Using CP2K 2026.2 with PBE, we search for the biaxial strain in the (0001) plane giving GaAsO4 (P3_121) a band gap of 3.019 eV, within 0.003 eV. Only the settings -2, -1, 0, +1 and +2 % are available for runs.

We start at 0 % and obtain 3.000 eV. That is too low, and one run does not show which way to go, so a second run follows at −2 %. It gives 3.026 eV. A straight line through the last two runs reaches the target at about −1.5 %. The nearest available setting is −1 %, which gives 3.018 eV. The target of 3.019 eV is thus met within the tolerance after three runs.

Below is every run from this study, in chronological order.

| strain (%) | band gap (eV) |
|---|---|
| 0 | 3.000 |
| −2 | 3.026 |
| −1 | 3.018 |